**Finding a wanted lattice parameter a among crystals with the half-Heusler structure**

In this section I look among 9 crystals with the half-Heusler structure for one whose lattice parameter a is 5.6520 Å, to within 0.0500 Å. Each candidate was calculated in turn with PBE, using GPAW. To guide the search, I use the mean atomic mass, which is known for all candidates and given below.

```
candidate  mean atomic mass (u)
ZrCoP                      60.4
LuHgSn                    164.8
NaScSn                     62.2
ZrSeO                      62.1
ScNiBi                    104.2
RbKTe                      84.1
YNiBi                     118.9
CuClF                      39.3
MnHgSi                     94.5
```

To choose among the candidates, I rely on a trend seen in earlier results for crystals with the half-Heusler structure: where the mean atomic mass is higher, the lattice parameter a is mostly larger as well.

1. The search starts with MnHgSi. Its lattice parameter a is 6.2617 Å.
2. This is too high, so I turned to a crystal with a lower mean atomic mass: NaScSn, whose mean atomic mass is 62.2 u. It gives 6.7850 Å.
3. The result for NaScSn does not follow the rule of thumb and lies further from the target. The mean atomic mass is therefore not the only factor, and I continue. As the value is too high, I went on to CuClF, whose mean atomic mass of 39.3 u is lower. The calculation gives 5.6371 Å.

I stop here, since this crystal meets the target of 5.6520 Å.